The aim here is to find the share of P replaced by Sb at which Ga2BP3 (Cc) has a lattice parameter a of 6.48 Å, within 0.04 Å. The calculations use LDA in the unnamed code. Runs exist for 0, 33.3, 50, 83.3 and 100 % and for no other settings.

The search begins at 50 %, with a result of 6.59 Å. That is too high, and one run doesn't show which way to go, so a second run follows at 33.3 %. It gives 6.47 Å. This lands within the tolerance around the target of 6.48 Å, so no further runs are needed.